To establish the strain along [010] under uniaxial stress that gives SnSiO4 (P2_1) a volume per atom of 17.020 Å³ (tolerance 0.030 Å³), a series of PBE calculations was performed with VASP 6.6.1. Runs are available at 0, +1.5, +3 and +4.5 % and at no other settings.

At 0 %, the initial run gave a value of 16.637 Å³. The current result was too low, and given that stretching a crystal usually gives it more volume, the appropriate next setting was +1.5 %. This run returned 16.795 Å³. From a linear estimate through the last two runs, the target should be reached at roughly +3.6 %. At +3 %, the closest accessible setting, the value was 17.000 Å³. The result is within the tolerance, and no further runs were needed. In total the search took three runs.